Calculations with PBE, run in VASP, are used here to find the pressure that brings the volume per atom of ScAl2Ga3N6 (P3m1) to 11.841 Å³ within 0.030 Å³. The search is confined to 0, 2, 4 and 8 GPa, as these are the only settings at which runs can be made.

The first run, at 8 GPa, gives 11.357 Å³.

The result so far is too low, and physics points the way: pressure lowers the volume per atom. Moving accordingly to 4 GPa gives 11.593 Å³.

By a linear estimate from the last two runs, the target lies near −0.2 GPa. The run at 0 GPa, the nearest setting available, gives 11.857 Å³.

With that, the target of 11.841 Å³ is met within the tolerance after three runs.

The table that follows gathers every run in this search, from first to last.

| pressure (GPa) | volume per atom (Å³) |
|---|---|
| 8 | 11.357 |
| 4 | 11.593 |
| 0 | 11.857 |